This section follows a search through 12 films that contain yttrium for an ionisation energy of 10.6 eV, with a tolerance of 0.2 eV, where each candidate was calculated in turn with PBE0@PBE in GPAW. Before these calculations, all structures were relaxed with PBE.

The table below lists the band gap of each candidate, as known from earlier calculations.

```
candidate        crystal structure                    film  band gap (eV)
LaLu2YO6(11-20)                  –   8 Å, Y at the surface          4.921
NaYF4(11-20)                  R-3m                   3.9 Å          9.406
YF3(010)                      Pnma                   6.9 Å         10.119
NaYS2(11-20)                  R-3m                   6.0 Å          3.642
YClO(100)                   P4/nmm                   7.8 Å          6.592
YIn3O6(0001)                     –  10 Å, Y at the surface          3.925
Y2SeO2(11-20)                P-3m1                   7.7 Å          3.885
Y2Si2O7(110)                  C2/m                  10.8 Å          6.626
YTaO4(010)                    P2/c                   5.5 Å          7.317
YTeF(100)                   P4/nmm                   8.1 Å          2.850
YAl2InN4(11-20)               P3m1                   5.1 Å          2.505
YAlO3(11-20)                  R-3c                  10.6 Å          6.381
```

Since earlier results for films that contain yttrium mostly pair a larger band gap with a higher ionisation energy, candidates were chosen with this in mind. Starting with LaLu2YO6(11-20), the calculation yields 6.1 eV. As the result falls short of the target, YF3(010), with a larger band gap of 10.119 eV, is calculated next and gives 11.3 eV. Drawing a straight line through the last two points gives a band gap of roughly 9.419 eV for the target, and the nearest remaining candidate, NaYF4(11-20) (9.406 eV), yields 10.5 eV. This is the crystal that was sought, and the search ends here.